# Screening crystals that contain aluminium by elastic constant C11

This search goes through 12 crystals that contain aluminium, calculating one elastic constant C11 at a time with SevenNet-l3i5 in SevenNet, until one comes within 10.0 GPa of 288.8 GPa. The table below collects the mean nearest-neighbour distance of the candidates, taken from earlier calculations.

| candidate | mean nearest-neighbour distance (Å) |
|---|---|
| CaLiAlAu (F-43m) | 2.911 |
| NbAl10W (P312) | 2.766 |
| AlGa2As3 (P3m1) | 2.486 |
| ScAlO3 (cubic perovskite) | 1.975 |
| AlCuPtRu2 (I4mm) | 2.579 |
| Ta5AlSiC3 (R3m) | 2.312 |
| AlCoO3 (cubic perovskite) | 1.962 |
| InAlN2 (P3m1) | 1.974 |
| Y4AlN5 (R-3m) | 2.369 |
| Nb2AlCN2 (I4mm) | 2.077 |
| Zn3Al2O6 (R3m) | 1.947 |
| Sc2AlSb3 (P-6m2) | 2.953 |

The choice of candidate is guided by earlier results for crystals that contain aluminium, in which a larger mean nearest-neighbour distance mostly came with a lower elastic constant C11.

First, we calculate Sc2AlSb3. The result is 79.4 GPa.

The value lies below the target. We therefore choose a crystal with a smaller mean nearest-neighbour distance, namely Ta5AlSiC3 (2.312 Å), which gives 285.9 GPa.

With a result this close to 288.8 GPa, this crystal is the answer, found after two runs.